Finding the strain along [0001] under uniaxial stress that gives GaInS2 (P-6m2) a target volume per atom

The aim was a volume per atom of 25.110 Å³ for GaInS2 (P-6m2), to within 0.050 Å³, by adjusting the strain along [0001] under uniaxial stress. The calculations used PBE+D3 in SIESTA 5.4.2. Runs are possible at -3, -1.5, 0, +1.5 and +3 % and at no other settings.

At 0 %, the calculation gives 24.503 Å³.

Because stretching a crystal usually gives it more volume, and the current value is too low, the appropriate next step is +1.5 %. The run there gives 24.780 Å³.

A straight line through the last two runs reaches the target at about +3.3 %. The nearest available setting is +3 %, which gave 25.079 Å³.

This lies within the tolerance, so the search ends here.